# Finding the strain along a shortest lattice vector under uniaxial stress that gives ZrSnTe2Se2 (single layer) a target work function

This page tracks a search for the strain along a shortest lattice vector under uniaxial stress that brings the work function of ZrSnTe2Se2 (single layer) to 5.53 eV within 0.01 eV, with each run done in GPAW 26.7.0 at the PBEsol level. The settings open to us are 0, +1.2, +2.4 and +4.8 %, and no runs are possible in between.

A first run at 0 % comes out at 5.42 eV. Since the extreme setting we began with gave a value that was too low, the search could only proceed in one direction. Running +2.4 % next gave 5.47 eV. From a straight line through the previous two points, the target should lie at roughly +5.3 %. Running at the nearest setting, +4.8 %, gives 5.53 eV. With that, the result sits within the tolerance of the target, and the search closes after three runs.